We look for the share of La replaced by Sc at which LaAlO3 (cubic perovskite) has a mean nearest-neighbour distance of 2.049 Å. A deviation of up to 0.005 Å is accepted. The calculations use r2SCAN in VASP. Runs can be carried out at 0, 25, 50, 75 and 100 % and at no other settings.

We begin with a run at 50 %. This gives 1.998 Å.

This is too low. With one run, the right direction is unknown. The second run uses 0 %. Its result is 2.049 Å. That meets the target of 2.049 Å. No further runs are needed.